We search 13 crystals that contain sodium for a density of 1.54 g/cm³, within 0.20 g/cm³. The calculations use PBEsol in VASP. One candidate is done at a time.

The mean atomic mass of each candidate is already known:

| candidate | mean atomic mass (u) |
|---|---|
| NaI (R3m) | 74.9 |
| NaLa3 (Cu3Au type) | 109.9 |
| NaBi (P4/mmm) | 116.0 |
| NaF (NiAs type) | 21.0 |
| Na2Cl (R-3m) | 27.1 |
| NaY (CsCl type) | 55.9 |
| NaF (Cmcm) | 21.0 |
| Na3Ga (Fm-3m) | 34.7 |
| NaH (I4/mmm) | 12.0 |
| NaLi2 (cubic Laves) | 12.3 |
| Na2TlCl3 (P-3m1) | 59.5 |
| NaLaMnMoO6 (Cm) | 40.9 |
| NaCl (zinc blende) | 29.2 |

Earlier results for crystals that contain sodium show a trend. Those with a higher mean atomic mass mostly have a higher density. This guides the choice.

The first candidate is NaLa3. Its density comes out at 5.38 g/cm³. Too high. Next comes a crystal with a lower mean atomic mass, NaLaMnMoO6 (40.9 u). Result: 6.12 g/cm³. NaLaMnMoO6 breaks the rule of thumb. Its result lies further from the target. Other factors besides the mean atomic mass matter. The search continues. Since the result is too high, the next candidate has a lower mean atomic mass. This is NaH, with 12.0 u. Its result: 1.17 g/cm³. Linear estimate from the last two results: a mean atomic mass of about 14.2 u. The nearest remaining candidate is NaLi2 (12.3 u). Result: 0.78 g/cm³. For NaLi2 the value went the wrong way. The rule of thumb failed here. The mean atomic mass is not the only factor. The search continues. Since the result is too low, the next candidate has a higher mean atomic mass. This is Na2Cl, with 27.1 u. Its result: 1.58 g/cm³. Na2Cl reaches the target with 1.58 g/cm³.